To find which of 9 crystals of three elements has a minimum optical phonon frequency of 27 cm⁻¹ within 4 cm⁻¹, we run PET-OMat-S calculations in UPET 0.3.1, one candidate at a time. The table below summarizes what earlier calculations give for the bulk modulus of each candidate.

```
candidate,bulk modulus (GPa)
PrCu3C2 (P6/mmm),144.5
In6Sb5P (Pmm2),39.5
BaZrO3 (cubic perovskite),147.9
HfNbGe2 (R-3m),132.2
HfSnS4 (I4_1/a),87.5
CuAg2O2 (R-3m),121.2
TiSi3C4 (P-4m2),188.8
Mn2CoPd (P4/mmm),152.1
Mn3Rh3Sn2 (P4mm),96.5
```

Earlier work on crystals of three elements suggests a helpful rule for them: where the bulk modulus is higher, the minimum optical phonon frequency is mostly higher as well. This guides the choice.

First up is HfSnS4, which gives 63 cm⁻¹. Too high, so a lower bulk modulus is called for. The next choice is In6Sb5P, at 39.5 GPa, and it yields 27 cm⁻¹. That settles it: this is the crystal the search set out to find.